Which of these 12 crystals that contain sulfur has a band gap of 3.1 eV, within 0.1 eV? I calculated the band gap one candidate at a time with r2SCAN+rVV10 in the unnamed code. The mean atomic mass is already known for each candidate:

| candidate | mean atomic mass (u) |
|---|---|
| Zr2Se3S (Pm) | 75.24 |
| BeS (zinc blende) | 20.54 |
| TeS2 (CdI2 type) | 63.91 |
| CdS (Fm-3m) | 72.23 |
| PbS (rock salt) | 119.63 |
| BaS3 (P-42_1m) | 58.38 |
| PbS (Pnma) | 119.63 |
| MoS2 (R3m) | 53.36 |
| Na2S (antifluorite) | 26.01 |
| PbS (Cmcm) | 119.63 |
| Mg2CdS3 (Immm) | 42.87 |
| CdS (P6_3mc) | 72.23 |

Guide for the choice: in earlier results for crystals that contain sulfur, those with a higher mean atomic mass mostly have a smaller band gap. MoS2 goes first and comes out at 1.1 eV. Too low. Going to a lower mean atomic mass, I picked Na2S (26.01 u), which gives 3.1 eV. This result fits, so this crystal is the answer and the search ends.